The question was at which thickness of a film with (001) faces the ionisation energy of HfO2 (rutile) comes to 5.020 eV, within 0.040 eV. We answered it with PBE calculations in SIESTA 5.4.2. No setting other than 4.9, 8.1, 11.3 and 14.6 Å is accessible to the calculations.

The first run, at 11.3 Å, gave 5.265 eV. The result exceeded the target. A second run at 4.9 Å was needed to see which way to move, and it gave 4.527 eV. The target falls between the values at 4.9 Å and 11.3 Å. A run at the intermediate setting 8.1 Å gave 5.009 eV. This meets the tolerance. In total, the search required three runs.